We determine the share of Ti replaced by Ni at which the lattice parameter c of YTiO3 (Pnma) reaches 5.33 Å, within 0.01 Å, using PBE calculations in the unnamed code. Calculations are available only at 0, 25, 50, 75 and 100 %.

The calculation at 75 %, the starting point, gives 5.25 Å.

The value is too low. One run cannot indicate the direction, so we add a second run at 25 %, which gives 5.31 Å.

A straight line through the two most recent points meets the target near 8 %. The run at 0 %, the nearest possible setting, yields 5.33 Å.

This value falls within the tolerance, and no further runs are needed.

All runs are collected in the table below, in the order of execution.

```json
[
  {"share replaced (%)": 75, "c (Å)": 5.25},
  {"share replaced (%)": 25, "c (Å)": 5.31},
  {"share replaced (%)": 0, "c (Å)": 5.33}
]
```